The aim is to find the pressure at which the volume per atom of FeCo2Ge (Heusler) reaches 11.65 Å³, to within 0.03 Å³. This is determined from calculations with PBE in VASP. Calculations are available only at 0, 2.5, 5, 7.5 and 10 GPa.

A first run at 0 GPa yields 11.79 Å³. At this stage the result is too high. It is known that pressure lowers the volume per atom, so the search moved to 5 GPa, which gave 11.49 Å³. The last two runs, joined by a straight line, reach the target at approximately 2.3 GPa. The next run is therefore at 2.5 GPa, which gives 11.64 Å³. This meets the target within the tolerance, so the search is complete after three runs.